This search covers 9 crystals of two elements and targets an effective hole mass of 1.19 mₑ within 0.05 mₑ. The effective hole mass is calculated for each candidate in turn, with PBE in Quantum ESPRESSO. Earlier calculations provide the following band gaps for the candidates.

```
candidate,band gap (eV)
TiO2 (Pa-3),1.449
BP (wurtzite),1.083
PbBr2 (rutile),2.591
TiO2 (Pbca),2.385
TlI (zinc blende),2.653
ZrO2 (Pbcn),4.246
Si3Ge (P3),0.407
Si5Ge (Pmma),0.585
NaS (P-62m),0.840
```

Among crystals of two elements, a larger band gap has mostly gone with a larger effective hole mass in earlier results. We use this to pick candidates.

BP comes first, and its effective hole mass is 0.36 mₑ. Since the value falls short, we try PbBr2, whose band gap is larger at 2.591 eV. It gives 1.17 mₑ. The target is met by PbBr2, with 1.17 mₑ, after two runs.